Which of the crystals that contain boron has the wanted formation energy

The target is a formation energy of -0.790 eV/atom, within 0.040 eV/atom, and the candidates are 9 crystals that contain boron. Calculations with PBE+D3(BJ) in Quantum ESPRESSO are run for one of them at a time.

Earlier calculations give the volume per atom of each candidate, as listed below.

```
candidate    structure  volume per atom (Å³)
Al2GaBN4            Cm                 9.473
AlB5P6           P-6m2                16.882
Al2B4As3N3        P3m1                17.623
InB3P2N2        P2_1/m                13.501
Al4B4As3PN4      P-6m2                14.742
B6PN5             Amm2                10.021
AlB3P4            Imm2                16.828
AlBPN              R3m                11.364
AlGa2B3N6         P3m1                 9.953
```

In earlier results for crystals that contain boron, the volume per atom and the formation energy mostly rise together: a larger volume per atom tends to come with a higher formation energy. This informs which candidate we take.

The first candidate is Al4B4As3PN4, and its formation energy comes out as -0.235 eV/atom. Too high. The next candidate, AlBPN, has a smaller volume per atom of 11.364 Å³ and gives -0.814 eV/atom. So this is the crystal in question, and no further candidates need to be checked.